Calculations with PBE+D3(BJ) in VASP are used to identify the share of S replaced by As that brings the lattice parameter a of Sn3SeS5 (Cm) to 12.6760 Å, within 0.0300 Å. Calculations can be performed only at the following settings: 0, 6.67, 10 and 20 %.

The first run, at 10 %, gives 12.8408 Å. The result lies above the target. Since one run alone does not show which way to go, a further calculation follows at 6.67 %. It yields 13.0124 Å. The last step went in the wrong direction. The next run is therefore made at 20 %, on the other side, and gives 12.6741 Å. The result is therefore close enough to the target of 12.6760 Å, and the search ends after three runs. An interpolation between the runs indicates that exactly 12.6760 Å corresponds to about 19.89 %.